Which of these 10 crystals with the wurtzite structure has a volume per atom of 25.052 Å³, within 0.600 Å³? We calculate the volume per atom for one candidate at a time, using Stillinger-Weber in LAMMPS.

The table below lists the mean atomic mass of each candidate, which we already know.

```
candidate  mean atomic mass (u)
CdS                        72.2
HgTe                      164.1
CdTe                      120.0
ZnS                        48.7
ZnTe                       96.5
ZnSe                       72.2
HgS                       116.3
GaN                        41.9
HgSe                      139.8
CdSe                       95.7
```

Earlier results for crystals with the wurtzite structure show that those with a higher mean atomic mass mostly have a larger volume per atom. We use this to guide our choice.

Our first candidate, ZnTe, gives 28.387 Å³. To bring the value down, we go to a crystal with a lower mean atomic mass: CdS, at 72.2 u. This gives 24.833 Å³. This is the one we were after, with the target of 25.052 Å³ met, and the search ends after two runs.